Search over shear strain between [1-100] and [11-20] for a chosen band gap of SnS2 (CdI2 type)

The target was a band gap of 1.26 eV for SnS2 (CdI2 type), within 0.01 eV, reached by varying the shear strain between [1-100] and [11-20]. The calculations used LDA in Elk. Structure relaxation had been done earlier with HSE06+D3. Runs were possible only at 0, +1.2, +2.4 and +3.6 %.

A first calculation at 0 % returned 1.39 eV.

The search opened at an extreme setting. The value there exceeded the target, so the next run moved inward to +2.4 %, which yielded 1.26 eV. This was within the tolerance, and the search for 1.26 eV ended after two runs.